A target basal-plane phonon-limited resistivity at 300 K among crystals of space group P-6m2

This search covers 11 crystals of space group P-6m2. The goal is a basal-plane phonon-limited resistivity at 300 K of 29 μΩ cm, within 2 μΩ cm. Each candidate is calculated in turn with r2SCAN in the unnamed plane-wave code.

Each candidate has a known Fermi velocity from previous calculations. The table shows these values.

```
candidate,mean Fermi velocity (×10⁵ m/s)
AlMoC2,8.049
HfTaN2,4.981
Mo2AlC,3.670
Mo2SiC,4.513
Cu2SnSb,8.736
W2SiB,3.899
ZrNbN2,4.265
Zn3Pt,8.033
HfTiN2,4.985
TaMoC2,3.774
CuRu3,5.223
```

The choice of candidate relies on earlier results for crystals of space group P-6m2. In those results, the basal-plane phonon-limited resistivity at 300 K is mostly lower where the Fermi velocity is higher.

The search starts with ZrNbN2. The result is 47 μΩ cm. This is too high. So a crystal with a higher Fermi velocity is next: CuRu3, with 5.223 ×10⁵ m/s. It gives 9 μΩ cm. The linear estimate for the Fermi velocity is about 4.719 ×10⁵ m/s. Of the remaining crystals, Mo2SiC is closest, at 4.513 ×10⁵ m/s. The value is 30 μΩ cm. This crystal reaches 29 μΩ cm within the tolerance. The search stops here.